We're looking among 12 crystals of space group Fmmm that contain silicon for one with a lattice parameter b of 8.4845 Å, give or take 0.0400 Å. Each candidate is calculated with r2SCAN+SOC in the unnamed plane-wave code, one after the other. For each candidate the mean atomic mass is already available, as listed below.

```
candidate  mean atomic mass (u)
TaW2Si6                      80
HfMoSi                      101
NbW2Si6                      70
TiMoSi                       57
ZrTaSi                      100
VW2Si6                       65
ZrMoSi                       72
HfTaSi                      129
TaNbSi                      101
NbMoSi                       72
W2MoSi6                      70
TaMoSi                      102
```

Among crystals of space group Fmmm that contain silicon, a higher mean atomic mass has mostly gone with a larger lattice parameter b in earlier results, so we can use the mean atomic mass as a guide.

We start with W2MoSi6, and its lattice parameter b comes out at 7.8062 Å. We're under the target, so the next candidate should have a higher mean atomic mass. TaMoSi has 102 u, and it comes out at 8.4655 Å. So this crystal is the match, and the search ends after two runs.